# A search among crystals that contain boron for a crystal with a given elastic constant C13

This search looks among 11 crystals that contain boron for one whose elastic constant C13 is 106.13 GPa within 4.00 GPa, calculating candidates one by one with PBEsol in VASP. For each candidate, the formation energy has already been calculated, and these values are collected in the following table.

```
candidate          formation energy (eV/atom)
Sc3HfB8 (P6/mmm)                      -0.9457
Al2GaBN4 (P3m1)                       -0.9988
BSi2As (I-42d)                        -0.0610
LuYCo6B4 (P6/mmm)                     -0.5757
SiBPN4 (R3)                           -0.9581
Na4BN2Cl (P4/mmm)                     -0.7002
HfTi3B8 (P6/mmm)                      -1.0973
GaBN2 (P3m1)                          -0.5945
AlB3AsP3 (P3m1)                       -0.1694
In2BAs2P (I-4m2)                       0.1102
B2S3 (P3_121)                         -0.2987
```

The choice of candidates was guided by earlier results for crystals that contain boron, in which a higher formation energy mostly came with a lower elastic constant C13.

We begin with Sc3HfB8, which gives 86.20 GPa. With the result too low, the search moves to HfTi3B8, whose formation energy of -1.0973 eV/atom is lower, and obtains 117.35 GPa. From the last two results, a linear estimate suggests a formation energy of about -1.0427 eV/atom. Among the remaining crystals, Al2GaBN4 (-0.9988 eV/atom) lies nearest and gives 113.93 GPa. Since the result lies above the target, we turn to a crystal with a higher formation energy, namely SiBPN4 (-0.9581 eV/atom), which yields 109.36 GPa. This crystal therefore meets the target of 106.13 GPa, which completes the search after four runs.